The search seeks, among 10 point defects in crystals that contain copper, one with a substitution energy of 0.608 eV to within 0.060 eV, calculating each candidate in turn with SG4 in VASP. The change in volume per atom of each candidate, known from earlier calculations, is listed below.

```
candidate,crystal structure,defect,change in volume (%)
ZnCuAgSiTe4,I-4,"Ga-doped, cell of 32 atoms",0.2
Cu3Pt,Cu3Au type,"Ag-doped, cell of 32 atoms",0.4
CuPt,R-3m,"Ag-doped, cell of 32 atoms",0.3
GaInCuAgSe4,I-4,"Cd-doped, cell of 32 atoms",3.0
CdCu2SiS4,Pmn2_1,"Ge-doped, cell of 32 atoms",0.8
Cu3Pd,Cu3Au type,"Ag-doped, cell of 32 atoms",0.5
Cu2ZnSnSe4,I-42m,"Hf-doped, cell of 40 atoms",-0.3
CuSn,NiAs type,"Sb-doped, cell of 32 atoms",0.2
Cu2HgSnS4,I-42m,"Ga-doped, cell of 32 atoms",-1.7
MgCu2SiSe4,Pmn2_1,"S-doped, cell of 32 atoms",-1.1
```

Candidates are selected according to a trend among point defects in crystals that contain copper: earlier results show that a larger change in volume per atom mostly goes with a higher substitution energy.

Calculation begins with S-doped MgCu2SiSe4, whose substitution energy is -0.363 eV. Too low, so the search turns to a larger change in volume per atom, choosing Ag-doped Cu3Pt (0.4 %), which gives 0.610 eV. This crystal is therefore the one sought, and the search ends.